## Screening of crystals of space group Cmm2 that contain oxygen for a chosen volume per atom

This search covers 17 crystals of space group Cmm2 that contain oxygen. It looks for a volume per atom of 14.241 Å³, within 0.070 Å³. Each run is a PBE calculation in VASP 6.6.1 for a single candidate.

Known mean atomic masses of the candidates:

```
candidate   mean atomic mass (u)
TiNbMo2O8                  38.39
Ti2VGeO8                   28.94
TiTa2NbO8                  52.56
Nb2RuWO8                   49.89
Ta2NbVO8                   52.81
Zr2Hf2H7O                  46.87
Ti2IrRuO8                  43.08
Hf2NbSiO8                  50.50
ZrHfSi2O8                  37.82
HfTaNbVO8                  52.61
Ti2VMoO8                   30.88
ZrTi2VO8                   30.49
TaNbVMoO8                  45.73
Zr2SiGeO8                  34.26
HfSi2SnO8                  40.11
TiNbW2O8                   53.04
ZrTi2Pb3O9                 63.50
```

Among crystals of space group Cmm2 that contain oxygen, a higher mean atomic mass mostly goes with a larger volume per atom. Earlier results show this. The search uses it as a guide.

Run 1: TiTa2NbO8. Result: 11.702 Å³. Since the value is too low, ZrTi2Pb3O9 follows. Its mean atomic mass of 63.50 u is higher. The calculation gives 14.199 Å³. Its value meets the target of 14.241 Å³ within the tolerance. The search stops with this crystal.